### Search among crystals of the WC type for a given elastic constant C33

Which of 13 crystals of the WC type has an elastic constant C33 of 234 GPa, within 20 GPa? Candidates are calculated one after another with PET-MAD-S 1.6, run in UPET. Values of formation energy from earlier calculations are given for each candidate in the table below.

| candidate | formation energy (eV/atom) |
|---|---|
| WP | -0.403 |
| WN | -0.186 |
| AuPt | 0.065 |
| LuMg | 0.059 |
| MoP | -0.695 |
| TiCu | 0.128 |
| TaN | -1.343 |
| NbN | -1.367 |
| TaP | -1.010 |
| MoN | -0.438 |
| HfS | -1.710 |
| NbP | -1.115 |
| CuIr | 0.087 |

Among crystals of the WC type, a higher formation energy has mostly gone with a lower elastic constant C33 in earlier results. The choice is guided by this.

The first candidate is WP, with an elastic constant C33 of 487 GPa. Too high. Next comes TiCu, whose formation energy is higher (0.128 eV/atom). Result: 243 GPa. With this, a crystal matching the target of 234 GPa is identified. The search ends here.